We determine the thickness of a film with (11-20) faces at which the minimum direct gap of MgCdS2 (P3m1) reaches 3.005 eV to within 0.010 eV, using r2SCAN calculations performed with VASP. Runs could be performed exclusively at 6.1, 8.1, 10.2 and 12.2 Å, and no intermediate settings were considered.

The first run, at 12.2 Å, gives 2.807 eV.

A result that is too low at the outermost setting leaves only one direction open. The subsequent run therefore used 10.2 Å, for which the value was 2.867 eV.

The change was in the correct direction yet insufficient. Continuing to 6.1 Å yields 3.056 eV.

As the target falls between the values at 6.1 Å and 10.2 Å, the next calculation is performed at 8.1 Å, returning 3.003 eV.

The value thus meets the target of 3.005 eV within the stated tolerance, and the search ends here after four runs.